## Finding the strain along [0001] under uniaxial stress that gives GaS (R3m) a target minimum direct gap

Here we search for the strain along [0001] under uniaxial stress that brings the minimum direct gap of GaS (R3m) to 3.26 eV within 0.01 eV, using PBE0@PBE in GPAW. Keep in mind that the structures were not relaxed with the same method: the relaxation was done with PBE+D3(BJ). The available settings are 0, +1.2, +2.4 and +3.6 %, and no others can be used for a run.

At 0 %, the starting point, the result is 3.16 eV. With the first run at one end of the range giving too low a value, the search can only continue toward the other end. The next step is +1.2 %, which yields 3.26 eV. This is close enough to 3.26 eV, so the search is complete after two runs.